## Finding the biaxial strain in the (100) plane that gives BiSb3Te6 (Cm) the density we want

We want to find the biaxial strain in the (100) plane at which BiSb3Te6 (Cm) has a density of 6.885 g/cm³, give or take 0.020 g/cm³. To get there, we run PBE+D3(BJ) in VASP 6.6.1. Keep in mind that the choices are -2.4, -1.2, 0, +1.2 and +2.4 %. We can't do a run at any other setting.

Starting at 0 %, we get 6.950 g/cm³.

So far the result is too high. The physics helps here: stretching a crystal usually lowers its density. Following that, we pick +2.4 %, which comes out at 6.804 g/cm³.

If you draw a straight line through the last two points, it reaches the target near +1.1 %. So we go to +1.2 %, the closest available, and get 6.876 g/cm³.

This result meets the target within the tolerance, and with three runs made, we're finished.